A target formation energy among crystals that contain fluorine

Sought: a crystal among 11 crystals that contain fluorine with a formation energy of -3.80 eV/atom, to within 0.09 eV/atom. Calculations use rev-vdW-DF2 in Quantum ESPRESSO, one candidate after another.

The table lists the volume per atom for each candidate, taken from earlier calculations.

| candidate | structure | volume per atom (Å³) |
|---|---|---|
| TlSbPF | R3m | 23.80 |
| PbBrF | P4/nmm | 22.28 |
| BaSn2PbF8 | C2/m | 19.00 |
| PbF2 | Pnma | 16.08 |
| HgF | wurtzite | 17.64 |
| Na4SrTe2F2 | P4/mmm | 31.76 |
| SnPbPF | Amm2 | 23.30 |
| HgF | zinc blende | 22.05 |
| AuBiF4 | Cmmm | 19.32 |
| SrBeF4 | Pmmn | 13.92 |
| SnPbSbF | Amm2 | 26.62 |

For crystals that contain fluorine, earlier results show that the formation energy is mostly higher when the volume per atom is larger, so the next candidate is chosen with that in mind. First up is SnPbSbF, with a result of -0.64 eV/atom. That lies above the target. Choosing a smaller volume per atom leads to SrBeF4, at 13.92 Å³, which gives -3.75 eV/atom. It is therefore the crystal that was sought, and no further candidates need checking.